# Thickness of a film with (100) faces needed for a given ionisation energy in Si2CN4 (Aea2)

Runs with PBE0@PBE in GPAW 26.7.0 are used to find the thickness of a film with (100) faces at which Si2CN4 (Aea2) reaches an ionisation energy of 7.766 eV. A deviation of up to 0.008 eV is accepted. Structure relaxation was done separately, with PBE. We can run at 5.5, 8.3, 11.1 and 13.8 Å. No other settings are possible.

The search begins with a run at 5.5 Å, which gives 7.677 eV.

The first run at an extreme setting gave a value that was too low. This leaves settings on one side only. We therefore try 8.3 Å. The result is 7.767 eV. The tolerance is met, so the search ends. It took two runs in total.